This section searches 9 crystals that contain barium for a volume per atom of 27.529 Å³, with a tolerance of 0.500 Å³. Each candidate is calculated in turn with MACE-MPA-0 using MACE. For all candidates, the mean atomic mass is already available, as listed below.

```
candidate     structure  mean atomic mass (u)
Ba3CaRu2O9        P-3m1                 53.21
Ba4Zr3HfO12      P4/mmm                 59.67
Ba4MgO5            I4/m                 65.36
BaGeSO2          P4/mmm                 54.80
BaLi2S2           P-3m1                 43.07
BaSrCu4B4O12       I422                 32.47
Ba3PbS4           Pm-3m                 93.43
Ba3HfTiO7          I4mm                 62.53
BaY2FeO6            R-3                 46.70
```

Earlier results for crystals that contain barium show that those with a higher mean atomic mass mostly have a larger volume per atom. This guides the choice of candidates.

1. The calculation for BaY2FeO6, taken first, yields 15.716 Å³.
2. The result lies below the target. The search therefore moves to Ba3PbS4, whose mean atomic mass is higher at 93.43 u, and obtains 31.989 Å³.
3. This result is too high, so the next candidate has a lower mean atomic mass: Ba4MgO5, with 65.36 u. It gives 19.501 Å³.

The search ends without a match. According to the results obtained and the rule guiding the search, the wanted crystal should have a mean atomic mass between 65.36 u and 93.43 u, yet no candidate still untried falls in this range. The nearest value, 31.989 Å³, belongs to Ba3PbS4.